The question is at which biaxial strain in the (001) plane the band gap of PtS (P4_2/mmc) reaches 1.192 eV, within 0.010 eV. I answered it with G0W0@PBE calculations in ABINIT 10.8.3. The crystal structures were relaxed beforehand with PBEsol, not with the method used for these values. The settings available are -2, -1, 0, +1 and +2 %. No other values can be run.

I started at 0 %, which gives 1.120 eV.
Too low, but a single run doesn't show the trend. A second run at +2 % gives 1.247 eV.
A linear estimate from the last two runs says about +1.1 %. So the next run is at +1 %, the nearest available, giving 1.190 eV.
That is within the tolerance, so the search stops here.